We determine, with PBEsol in Quantum ESPRESSO 7.5, the pressure at which HfSnO4 (R-3m) attains a lattice parameter a of 3.5086 Å to within 0.0010 Å. Calculations are available only at 0, 2.5, 5 and 7.5 GPa.

The run at 0 GPa returns 3.5181 Å.

The result so far is too high. Given that pressure usually shortens the lattice parameters, 5 GPa is run next and yields 3.4980 Å.

The last two results, joined by a straight line, meet the target near 2.4 GPa. At 2.5 GPa, the closest available setting, the value is 3.5080 Å.

With 3.5080 Å, the run at 2.5 GPa meets the target. The search took three runs.